Adjusting the biaxial strain in the (001) plane to reach a target band gap in ZrHf2TiO8 (Pm)

The task is to find the biaxial strain in the (001) plane at which ZrHf2TiO8 (Pm) has a band gap of 3.030 eV, within 0.007 eV. For this, calculations are made with PBEsol in VASP. For this question, the settings at which runs can be carried out are -3, -1.5, 0, +1.5 and +3 %, and no others.

First, the calculation is run at +1.5 %, giving 2.991 eV.
Here the result lies too low. To find out which way to go, a second run is needed, and it is made at 0 %. A value of 3.034 eV is obtained.
This is within the tolerance, so the search is complete.
For exactly 3.030 eV, a setting of about +0.14 % would be needed, if the runs are interpolated.